The search covers 12 crystals that contain indium. Transverse speed of sound is calculated successively with PET-OMAD-S in UPET until a value within 0.08 km/s of 1.59 km/s is found. The mean nearest-neighbour distance of each candidate is known from earlier calculations:

```json
[
  {"candidate": "Al5In3Sb2As2P4", "structure": "Cm", "mean nearest-neighbour distance (Å)": 2.455},
  {"candidate": "In4As3P", "structure": "P-43m", "mean nearest-neighbour distance (Å)": 2.591},
  {"candidate": "Sc3InN", "structure": "Pm-3m", "mean nearest-neighbour distance (Å)": 2.390},
  {"candidate": "Ga2In2SbAs3", "structure": "Pmm2", "mean nearest-neighbour distance (Å)": 2.537},
  {"candidate": "GaIn3SbN3", "structure": "Pm", "mean nearest-neighbour distance (Å)": 2.157},
  {"candidate": "ZrInN2", "structure": "P4/mmm", "mean nearest-neighbour distance (Å)": 2.294},
  {"candidate": "ZnInBiTe", "structure": "R3m", "mean nearest-neighbour distance (Å)": 2.743},
  {"candidate": "AlIn2Sb2As", "structure": "I-4m2", "mean nearest-neighbour distance (Å)": 2.665},
  {"candidate": "Ga3InB2P6", "structure": "P-4m2", "mean nearest-neighbour distance (Å)": 2.207},
  {"candidate": "Al2GaInB2Sb6", "structure": "C2", "mean nearest-neighbour distance (Å)": 2.508},
  {"candidate": "ScAlIn2N4", "structure": "R-3m", "mean nearest-neighbour distance (Å)": 2.200},
  {"candidate": "InBPN", "structure": "R3m", "mean nearest-neighbour distance (Å)": 1.808}
]
```

Among crystals that contain indium, a larger mean nearest-neighbour distance has mostly gone with a lower transverse speed of sound in earlier results, and the search uses this.

The search starts with InBPN, which gives 3.54 km/s. Too high. Next candidate with a larger mean nearest-neighbour distance: Sc3InN (2.390 Å), result 3.98 km/s. With Sc3InN, the search moved away from the target, showing that mean nearest-neighbour distance is not all that counts. Since the value is above the target, ZnInBiTe is chosen for its larger mean nearest-neighbour distance (2.743 Å). Result: 1.62 km/s. The result matches 1.59 km/s, so this crystal is the one sought. The search ends after three runs.